The question was which of 11 crystals that contain selenium came to a band gap of 4.028 eV, within 0.090 eV. Candidates were calculated one after the other with PBE0 in VASP. Before these runs, the structures had been relaxed using r2SCAN. Before the runs, the mean atomic mass of all candidates was available, as follows.

\begin{tabular}{lr}
\hline
candidate & mean atomic mass (u) \\
\hline
Hf2Sn2TeSe4S3 (P1) & 94.51 \\
MgSe (NiAs type) & 51.64 \\
MgSe (rock salt) & 51.64 \\
CdCu2SnSe2S2 (C2) & 72.53 \\
MnCdSe2 (Cm) & 81.32 \\
NaIn2AgSe4 (Pc) & 84.55 \\
Be2TeSe (I-42d) & 56.15 \\
CdHg3Pb2Te4Se2 (Cm) & 149.74 \\
Mg2BeCd2HgSe6 (Pm) & 79.74 \\
Hg5SeS4 (I-4m2) & 121.02 \\
Zn2BeSe2S (Imm2) & 54.96 \\
\hline
\end{tabular}

Earlier results for crystals that contain selenium showed that those with a higher mean atomic mass mostly had a smaller band gap. This guided the choice of candidates.

The search began with Zn2BeSe2S. Result: 3.867 eV. Result too low. Moved to a lower mean atomic mass with MgSe (NiAs type) (51.64 u): 4.035 eV. Its result lay within the tolerance, so this was the crystal looked for. The search ended after two runs.